**Searching among crystals of space group I4/mmm for a given shear modulus**

The question addressed here is which of 12 crystals of space group I4/mmm has a shear modulus of 20.86 GPa, within 5.00 GPa. The shear modulus is calculated with PET-OMat-S in UPET for one candidate at a time. As a starting point, the table below collects the volume per atom of each candidate, as obtained in earlier calculations.

| candidate | volume per atom (Å³) |
|---|---|
| Hf2TiVN4 | 10.67 |
| Bi2TeO2 | 20.77 |
| TiW2 | 16.15 |
| TaNb4N5 | 11.04 |
| BaCrSb2 | 31.19 |
| Co2NiCu | 11.08 |
| Ti3NbN4 | 10.01 |
| TaAl2Cu | 15.48 |
| Pd3Pt5 | 15.43 |
| ZrHf2TiN4 | 11.34 |
| WSi2 | 13.67 |
| Al3Mo2 | 15.52 |

Earlier results for crystals of space group I4/mmm show that those with a larger volume per atom mostly have a lower shear modulus, and this trend guides the choice of candidates. For the first candidate, TiW2, the result is 57.96 GPa. The result lies above the target, so the next candidate should have a larger volume per atom. This is Bi2TeO2, whose volume per atom is 20.77 Å³, and it yields 21.45 GPa. It follows that this is the crystal being looked for, found after two runs.